# Control of the density of ZrHfSi2Ge4O16 (C2/m) by biaxial strain in the (001) plane

Using UPET with PET-MAD-S 1.6, we search for the biaxial strain in the (001) plane that brings the density of ZrHfSi2Ge4O16 (C2/m) to 6.245 g/cm³ within 0.007 g/cm³. The accessible settings are restricted to -2.25, -1.5, -0.75 and 0 %.

The first run, at 0 %, gives 6.204 g/cm³. With the value too low, the next step follows from physics: stretching a crystal usually lowers its density. Hence -0.75 %, giving 6.248 g/cm³. This satisfies the tolerance, and the search is complete after two runs.